# Finding the strain along [11-20] under uniaxial stress that gives AlPO4 (P3_221) the wanted volume per atom

The question here is at which strain along [11-20] under uniaxial stress the volume per atom of AlPO4 (P3_221) reaches 13.40 Å³, within 0.02 Å³. We answer it with PET-OMat-S calculations in UPET. Runs can only be done at the following settings: -4.5, -3, -1.5 and 0 %.

At 0 %, the first calculation gives 13.70 Å³. So far the result is too high. The physics helps here: stretching a crystal usually gives it more volume. Following that, we go to -1.5 %, which gives 13.55 Å³. The last two runs, joined by a straight line, point to about -3.0 %. So we take -3 %, the closest available setting, which gives 13.40 Å³. The target of 13.40 Å³ is met within the tolerance, and the search ends here.